The question addressed here is which strain along [001] under uniaxial stress gives TiCrN2 (P4/mmm) a maximum atomic spin moment of 2.70 μB, to within 0.01 μB. Runs are carried out with r2SCAN in VASP 6.6.1. The available runs are restricted to 0, +1.2, +2.4 and +3.6 %.

Run one is made at 0 % and gives 2.68 μB. Next is +1.2 %, which gives 2.70 μB. It was chosen because the first run, at an extreme of the range, gave a value below the target, so only one side of the range was left to search. This is within tolerance of the target, so the search ends here.